Which of 12 single layers has an ionisation energy of 6.257 eV, to within 0.090 eV? The ionisation energy is calculated for one candidate after another with HSE06@PBE in GPAW 26.7.0. Before these calculations, all structures were relaxed with PBE.

Earlier calculations already provide band gap for all candidates, summarised in this table.

```json
[
  {"candidate": "Re2WS6", "band gap (eV)": 0.974},
  {"candidate": "WO2", "band gap (eV)": 2.155},
  {"candidate": "LaBiI6", "band gap (eV)": 4.304},
  {"candidate": "BiSbSeS2", "band gap (eV)": 1.118},
  {"candidate": "GeSnO2", "band gap (eV)": 3.563},
  {"candidate": "Y2Te3", "band gap (eV)": 1.955},
  {"candidate": "GeBiSbTe3Se", "band gap (eV)": 1.142},
  {"candidate": "Pb4SO3", "band gap (eV)": 2.587},
  {"candidate": "SnCl2", "band gap (eV)": 3.242},
  {"candidate": "Bi4Se3S3", "band gap (eV)": 1.864},
  {"candidate": "Zn3Si2GeCl18", "band gap (eV)": 3.724},
  {"candidate": "InBiS3", "band gap (eV)": 2.516}
]
```

Among single layers, a larger band gap has mostly gone with a higher ionisation energy in earlier results, and the choice here follows this.

Starting with SnCl2, the calculation gives 7.390 eV. Too high. Next is WO2, whose band gap of 2.155 eV is smaller, with a result of 6.742 eV. Joining the last two results by a straight line gives a band gap of about 1.341 eV. GeBiSbTe3Se, with 1.142 eV, is nearest among those left and yields 5.305 eV. From the last two results, a straight line points to a band gap of about 1.813 eV. Closest to that is Bi4Se3S3, with 1.864 eV, which gives 6.192 eV. The search is complete after four runs, since this crystal meets the target.